The question was which of 10 crystals of space group Fm-3m that contain chlorine has a formation energy of -1.6477 eV/atom, within 0.0300 eV/atom. We calculated the formation energy for one candidate at a time with MACE-MPA-0 in MACE. The candidates and their already known mean atomic masses were as follows.

```json
[
  {"candidate": "NaSr2ClO6", "mean atomic mass (u)": 33},
  {"candidate": "Li6ZnCl8", "mean atomic mass (u)": 26},
  {"candidate": "K3BiCl6", "mean atomic mass (u)": 54},
  {"candidate": "Li6MgCl8", "mean atomic mass (u)": 23},
  {"candidate": "K3SbCl6", "mean atomic mass (u)": 45},
  {"candidate": "CsTlCl3", "mean atomic mass (u)": 89},
  {"candidate": "Cs2SnCl6", "mean atomic mass (u)": 66},
  {"candidate": "Cs2PtCl6", "mean atomic mass (u)": 75},
  {"candidate": "NaTlCl3", "mean atomic mass (u)": 67},
  {"candidate": "K3ScCl6", "mean atomic mass (u)": 37}
]
```

The choice followed earlier results for crystals of space group Fm-3m that contain chlorine, in which a higher mean atomic mass was mostly accompanied by a higher formation energy.

First calculated was CsTlCl3, with a formation energy of -1.4493 eV/atom. The value was above the target. We moved to a lower mean atomic mass and took Cs2PtCl6 (75 u), which gave -1.3981 eV/atom. For Cs2PtCl6, the value moved away from the target, which showed that the mean atomic mass was not the only factor. We carried on with the search. Since the result was too high, we chose K3BiCl6, with a lower mean atomic mass (54 u). Its result was -1.6573 eV/atom. So this was the crystal in question, found after three runs.